## Dependence of the density of MgZnPt (Imma) on share of Mg replaced by In

Calculations with PBEsol, carried out in VASP 6.6.1, are used to find the share of Mg replaced by In that brings the density of MgZnPt (Imma) to 9.9 g/cm³, within 0.1 g/cm³. Runs exist for 0, 25, 50, 75 and 100 % only.

At 75 %, the starting point, the result is 11.8 g/cm³.

The result exceeds the target. To find the direction, a second run follows at 100 % and yields 12.4 g/cm³.

Going the other way, to 50 %, gives 11.3 g/cm³.

A further step in the same direction, to 25 %, returns 10.6 g/cm³.

A straight line through the last two runs reaches the target at about 0 %. The nearest available setting is 0 %, which gives 9.9 g/cm³.

That result meets the target of 9.9 g/cm³ within the tolerance, so no further runs are needed.